Which of 11 crystals of three elements has a longitudinal speed of sound of 10.1 km/s, within 0.2 km/s? The longitudinal speed of sound is calculated with PBEsol in VASP, one candidate at a time.

Table: volume per atom of each candidate, from earlier calculations.

| candidate | structure | volume per atom (Å³) |
|---|---|---|
| AlGaSe3 | R32 | 20.84 |
| CsKSe | half-Heusler | 42.99 |
| In2BiAs | I-42d | 32.70 |
| ScTi2N3 | Immm | 9.84 |
| GeSn3O8 | R-3 | 10.53 |
| BaIr2P2 | I4/mmm | 19.43 |
| Hf3SnO8 | Immm | 12.33 |
| Na2PtH4 | I4/mmm | 12.78 |
| NbV2W | Heusler | 14.68 |
| AlInO3 | R3c | 10.21 |
| Zn3Te2S | P3m1 | 24.96 |

Guide for the choice: in earlier results for crystals of three elements, the longitudinal speed of sound was mostly lower where the volume per atom was larger.

1. Starting with AlInO3, the longitudinal speed of sound comes out at 7.2 km/s.
2. Too low, so next comes a crystal with a smaller volume per atom: ScTi2N3, at 9.84 Å³. It gives 10.1 km/s.

The crystal fits the target 10.1 km/s. The search is finished.